# Selection by transverse speed of sound within a set of crystals of space group Im-3m

Using PET-OMAD-S in UPET, we calculated the transverse speed of sound for one candidate at a time in order to find which of 10 crystals of space group Im-3m reaches 1.7 km/s within 0.1 km/s. For reference, the previously calculated volume per atom of each candidate is given in the table.

```json
[
  {"candidate": "Al4NiOs3", "volume per atom (Å³)": 13.1},
  {"candidate": "Sc4CuAg3", "volume per atom (Å³)": 18.7},
  {"candidate": "Ta7W", "volume per atom (Å³)": 17.3},
  {"candidate": "AgSe3", "volume per atom (Å³)": 20.4},
  {"candidate": "AlRu4Ge3", "volume per atom (Å³)": 13.3},
  {"candidate": "AlRu4Si3", "volume per atom (Å³)": 12.4},
  {"candidate": "Mg4AuRh3", "volume per atom (Å³)": 15.1},
  {"candidate": "Re3MoO12", "volume per atom (Å³)": 13.3},
  {"candidate": "Al4Ru3Os", "volume per atom (Å³)": 13.2},
  {"candidate": "AlGa3Ir4", "volume per atom (Å³)": 13.7}
]
```

Earlier data for crystals of space group Im-3m suggest that the volume per atom and the transverse speed of sound vary in opposite directions: where the volume per atom is larger, the transverse speed of sound is mostly lower. The choice of candidates followed this pattern.

AlRu4Ge3 was calculated first, with a transverse speed of sound of 3.0 km/s. With the result above the target, the search moved to Sc4CuAg3, whose volume per atom is larger at 18.7 Å³, and obtained 2.3 km/s. The result lies above the target. The next candidate, AgSe3, has a larger volume per atom (20.4 Å³) and gave 1.7 km/s. As the value lies within the tolerance, this is the crystal sought, found after three runs.